The question is at which biaxial strain in its plane the minimum direct gap of Al2NCl (single layer) equals 4.573 eV, to within 0.010 eV. It is answered by GLLB-SC calculations carried out in GPAW. Prior to these calculations, all structures were relaxed with PBE. Runs are available only at the following settings: 0, +0.75, +1.5 and +3 %.

The initial calculation at 0 % yields 4.517 eV. Run 1 was made at an extreme setting, and its result was too low. The search therefore continues on one side only, with +0.75 %. Result: 4.567 eV. This meets the target within the tolerance, which concludes the search.